The task is to pick, from 10 crystals of space group F-43m, a crystal with a bulk modulus of 71 GPa within 7 GPa. We calculate the bulk modulus with r2SCAN in the unnamed code, one candidate at a time. The table below lists the formation energy of each candidate, taken from earlier calculations.

```
candidate   formation energy (eV/atom)
MgIn4HgS8                        −0.87
TiAlIrW                          −0.39
TaNbRuW                          −0.13
CsLiMoO4                         −2.32
AlNiWMo                          −0.02
LiAlCo4Se8                       −0.56
TiMnIrGe                         −0.52
BaSrZrTiO6                       −3.50
TaNb2W                           −0.04
TiNiWMo                          −0.03
```

For crystals of space group F-43m, a higher formation energy mostly goes with a higher bulk modulus, as earlier results show. We use this to choose among the candidates.

For AlNiWMo, the first candidate, the result is 224 GPa.

Being above the target, this points to a lower formation energy, so we try CsLiMoO4 at −2.32 eV/atom. It yields 37 GPa.

This is too low, so we turn to a crystal with a higher formation energy: MgIn4HgS8, with −0.87 eV/atom. It gives 72 GPa.

The result agrees with 71 GPa within the tolerance, so this is the crystal that was sought.